Among 14 crystals of four elements, one with a minimum direct gap of 2.952 eV is wanted, to within 0.100 eV. The minimum direct gap is obtained for each candidate in turn with AM05, using Quantum ESPRESSO. Each structure had first been relaxed with PBE. Each candidate is listed below together with its mean atomic mass, which is already known.

| candidate | mean atomic mass (u) |
|---|---|
| Pb4TeSe2S (R3m) | 143.30 |
| LaLuAl2O6 (R3) | 46.38 |
| Y4PClO4 (C2/m) | 48.60 |
| Zn4TeSe2S (Pm) | 72.39 |
| Li2NbVO6 (Amm2) | 25.37 |
| ZrHfNi2Sn2 (R3m) | 104.09 |
| Pb4TeSe2S (Pm) | 143.30 |
| NaLaZr2O6 (Fm-3m) | 44.03 |
| LuScIn2O6 (P-3m1) | 54.56 |
| Ba2ScNbO6 (P4/mmm) | 50.85 |
| BaSrHf2O6 (P4/mmm) | 67.79 |
| LaYSc2O6 (R32) | 41.37 |
| NaLuTi2O6 (Amm2) | 38.97 |
| LaAl2BiO6 (I-42m) | 49.78 |

For crystals of four elements, previous results indicate that the mean atomic mass and the minimum direct gap tend to move in opposite directions, a higher mean atomic mass mostly accompanying a smaller minimum direct gap. The next candidate is chosen with this in mind. The first candidate is LaAl2BiO6, with a minimum direct gap of 2.508 eV. The result is below the target, which points to a crystal with a lower mean atomic mass. NaLuTi2O6, whose mean atomic mass is 38.97 u, gives 2.984 eV. This is the crystal sought, as its value is close enough to 2.952 eV.